Search among crystals that contain tin for a chosen maximum zone-centre phonon frequency without LO shift

This entry searches 14 crystals that contain tin for a maximum zone-centre phonon frequency without LO shift of 660.77 cm⁻¹, within 20.00 cm⁻¹. Each candidate is calculated in turn with PBEsol in the unnamed plane-wave code. For each candidate, the mean nearest-neighbour distance is known from earlier calculations. The values follow.

```
candidate   structure  mean nearest-neighbour distance (Å)
Sn2Pb3S5         R-3m                                 2.91
Sn5Te4Se       I4/mmm                                 3.07
SnC            P6_3mc                                 2.18
Nb6AlSnC2       Fm-3m                                 2.32
NiSn        NiAs type                                 2.55
Co2AuSn        P4/mmm                                 2.66
Ag2SnTe2Se     Cmc2_1                                 2.66
Ni2AuPdSn2     P4/nmm                                 2.65
SnS         rock salt                                 2.87
PdSnCl6           R-3                                 2.44
CaCu2Sn2       P4/nmm                                 2.71
PdSnH6            R-3                                 1.70
Mg2SnO4         P-3m1                                 1.98
LiGaSnS4          I-4                                 2.32
```

Earlier data on crystals that contain tin link the mean nearest-neighbour distance to the maximum zone-centre phonon frequency without LO shift. A larger mean nearest-neighbour distance there mostly means a lower maximum zone-centre phonon frequency without LO shift. This directs the search. Starting with Sn2Pb3S5 gives 235.10 cm⁻¹. Below the target. The search turns to NiSn, whose mean nearest-neighbour distance is 2.55 Å, a smaller value. Its result is 262.33 cm⁻¹. The value falls short. Moving to a smaller mean nearest-neighbour distance, the next candidate is SnC (2.18 Å). It gives 647.50 cm⁻¹. SnC gives 647.50 cm⁻¹, which matches 660.77 cm⁻¹ within the tolerance. The search used three runs.